### A target electron affinity among films that contain lead

The search asks which of 9 films that contain lead has an electron affinity of 3.878 eV, within 0.030 eV. The electron affinity is calculated with LDA in PySCF, one candidate at a time. Structural relaxation was done in a separate, earlier step with PBEsol, and the values here were computed on the resulting structures. Values of the band gap for all candidates, taken from earlier calculations, appear in the following table.

| candidate | crystal structure | film | band gap (eV) |
|---|---|---|---|
| PbTe(100) | NiAs type | 8.9 Å | 0.51 |
| Pb2TeS(110) | P4/mmm | 12.6 Å | 0.48 |
| GePbSeS(100) | Pmn2_1 | 6.1 Å | 0.43 |
| PbSe(001) | rock salt | 9.2 Å | 0.66 |
| SiGe2Pb(11-20) | R3m | 4.2 Å | 0.38 |
| Hg2Pb3Te5(11-20) | – | 11 Å, Hg at the surface | 0.17 |
| Ge2SnPb(100) | Pmn2_1 | 4.4 Å | 0.34 |
| Pb2SeS(100) | Pmn2_1 | 4.3 Å | 1.43 |
| Cd2SnPb2S5(11-20) | R3m | 8.0 Å | 1.26 |

The choice of candidates followed a trend seen in earlier results for films that contain lead, where a larger band gap mostly comes with a smaller electron affinity. The first candidate is PbTe(100), which gives 4.246 eV. The result is too high. A crystal with a larger band gap is chosen next, namely PbSe(001), with 0.66 eV, and the calculation gives 4.061 eV. That result is too high, so the next candidate is a crystal with a larger band gap: Cd2SnPb2S5(11-20), whose band gap is 1.26 eV. It gives 3.770 eV. For this search, the expected band gap lay between 0.66 eV and 1.26 eV, as indicated by the results so far and by the rule used to choose candidates. Since no untried candidate has a band gap in that window, the search was ended there. The closest value came from Cd2SnPb2S5(11-20), at 3.770 eV.